Which of 12 crystals that contain arsenic has a Young's modulus of 96.0 GPa, within 3.0 GPa? To answer this, we calculate the Young's modulus with LDA in the unnamed code, one candidate at a time.

The table below lists the volume per atom of each candidate, taken from earlier calculations.

\begin{tabular}{lrr}
\hline
candidate & structure & volume per atom (Å³) \\
\hline
In4SbAs3 & P-43m & 28.860 \\
Pd2AsP3 & P1 & 16.745 \\
Al2AsP & R3m & 21.142 \\
Ga2In3As2P3 & Imm2 & 23.571 \\
PdAs2 & C2/c & 18.779 \\
PdAsP & Cc & 17.441 \\
Ga2AsP & P3m1 & 20.752 \\
Ta2AsP & Imm2 & 15.919 \\
GaNiAs & half-Heusler & 14.713 \\
In4As3P & P-43m & 26.695 \\
CuGeAs & half-Heusler & 16.796 \\
Al3AsP2 & P3m1 & 20.773 \\
\hline
\end{tabular}

Since earlier results for crystals that contain arsenic show that a larger volume per atom mostly goes with a lower Young's modulus, we can use the volume per atom to guide the choice.

1. The search starts with Pd2AsP3, which gives 154.3 GPa.
2. This is too high, so a crystal with a larger volume per atom comes next: Al3AsP2, with 20.773 Å³. It gives 115.1 GPa.
3. A straight line through the last two results puts the target at a volume per atom of about 22.736 Å³. Of the remaining candidates, Ga2In3As2P3 comes nearest, with 23.571 Å³, and gives 95.8 GPa.

This crystal therefore meets the target, and the search stops after three runs.